Among 13 crystals of space group P4/mmm, we looked for a crystal with a transverse speed of sound of 3.347 km/s, within 0.100 km/s. Each candidate was calculated separately with MACE-MPA-0 in MACE 0.3.16.

Earlier calculations had given the mean nearest-neighbour distance for every candidate. The values were as follows.

```json
[
  {"candidate": "Al2GaCo3", "mean nearest-neighbour distance (Å)": 2.48},
  {"candidate": "Hf2NiIr", "mean nearest-neighbour distance (Å)": 2.79},
  {"candidate": "NiIrSn4", "mean nearest-neighbour distance (Å)": 2.74},
  {"candidate": "Rb2TaNbO6", "mean nearest-neighbour distance (Å)": 2.21},
  {"candidate": "YPtSn2", "mean nearest-neighbour distance (Å)": 3.14},
  {"candidate": "Sc2PtIr", "mean nearest-neighbour distance (Å)": 2.81},
  {"candidate": "V2MnFe", "mean nearest-neighbour distance (Å)": 2.48},
  {"candidate": "Al2Co9Ge", "mean nearest-neighbour distance (Å)": 2.51},
  {"candidate": "SrCdO2", "mean nearest-neighbour distance (Å)": 2.49},
  {"candidate": "AlCo2W", "mean nearest-neighbour distance (Å)": 2.50},
  {"candidate": "Li5TiAs2N", "mean nearest-neighbour distance (Å)": 2.24},
  {"candidate": "Ta2CuW", "mean nearest-neighbour distance (Å)": 2.76},
  {"candidate": "BaSr2Ge3O9", "mean nearest-neighbour distance (Å)": 2.10}
]
```

Previous results for crystals of space group P4/mmm pointed to a lower transverse speed of sound in those with a larger mean nearest-neighbour distance, and this served as the guide for the search.

1. We started with Al2Co9Ge, which gave 2.608 km/s.
2. With the result too low, we chose Li5TiAs2N, whose mean nearest-neighbour distance of 2.24 Å was smaller. Its calculation gave 3.355 km/s.

The search ended with Li5TiAs2N, whose result of 3.355 km/s met the target. It had taken two runs.